At what strain along [100] under uniaxial stress is the volume per atom of CoNi2Si6 (Immm) equal to 12.763 Å³, within 0.009 Å³? We settle this with PBEsol calculations in CP2K. Calculations can be done at -1, 0, +1 and +2 % and at no other settings.

At 0 %, the first result is 12.811 Å³.

The current value is too high. From physics, stretching a crystal usually gives it more volume, so the search moves on to -1 %. The result is 12.757 Å³. That meets the target, so we stop after two runs.